The question is which of 12 crystals of space group P4/mmm that contain oxygen has a density of 6.099 g/cm³ to within 0.200 g/cm³. The density is obtained candidate by candidate from MACE-MPA-0 calculations in MACE 0.3.16. The mean atomic mass is already known for every candidate and is listed below:

| candidate | mean atomic mass (u) |
|---|---|
| SrCdO2 | 58.01 |
| MgTiIn2O6 | 39.78 |
| RbRu2BiO6 | 59.26 |
| NaLiIn2O2 | 48.59 |
| BaMgCd2O4 | 56.31 |
| InPb2SbO6 | 74.70 |
| HfTa3O8 | 70.78 |
| Ba2HfTaO6 | 73.01 |
| CaNbSO2 | 39.41 |
| YAlBi2O6 | 62.98 |
| HfAl2GeO6 | 40.11 |
| SrTiAl2O6 | 28.54 |

For crystals of space group P4/mmm that contain oxygen, earlier results indicate that the mean atomic mass and the density mostly rise together, with a higher mean atomic mass going with a higher density. We let this guide the search. The search starts with MgTiIn2O6, for which the result is 5.472 g/cm³. The result is too low, so we pick NaLiIn2O2, which has a higher mean atomic mass of 48.59 u. Its calculation gives 5.245 g/cm³. The result for NaLiIn2O2 moved away from the target, against the rule of thumb, so the mean atomic mass is not all that counts. The search continues nonetheless. Since the result is below the target, we turn to a crystal with a higher mean atomic mass, namely BaMgCd2O4 (56.31 u). It gives 5.977 g/cm³. We have therefore found the crystal in question and can stop here.